To find which of 8 crystals of three elements reaches a density of 5.287 g/cm³ within 0.300 g/cm³, candidates are calculated in turn with PBE+U in VASP.

The mean atomic mass is already known for each candidate and is listed in the following table.

| candidate | structure | mean atomic mass (u) |
|---|---|---|
| ScCrO3 | R3c | 29.0 |
| MgFeF4 | Cmmm | 26.0 |
| LuNiBi | half-Heusler | 147.5 |
| HfPbO3 | cubic perovskite | 86.7 |
| K6ZnS4 | P6_3mc | 38.9 |
| Cu4SO | P-43m | 50.4 |
| YInCu2 | Heusler | 82.7 |
| SrPd2As2 | P4/mmm | 90.1 |

Among crystals of three elements, a higher mean atomic mass has mostly gone together with a higher density in earlier results, and the search uses this as a guide.

The search starts with MgFeF4. Its calculated density is 3.608 g/cm³. The result lies below the target, so the next choice is K6ZnS4, with a higher mean atomic mass of 38.9 u. This gives 2.195 g/cm³. The calculation for K6ZnS4 did not follow the rule of thumb, as its result lies further from the target. The mean atomic mass is thus only a rough guide, and the search proceeds. As the result falls short of the target, we turn to a crystal with a higher mean atomic mass, namely YInCu2 (82.7 u), which yields 7.444 g/cm³. Joining the last two results with a straight line points to a mean atomic mass of about 64.7 u. Among those still untried, Cu4SO (50.4 u) is nearest, and its result is 5.111 g/cm³. This crystal meets the requirement, and the search is complete after four runs.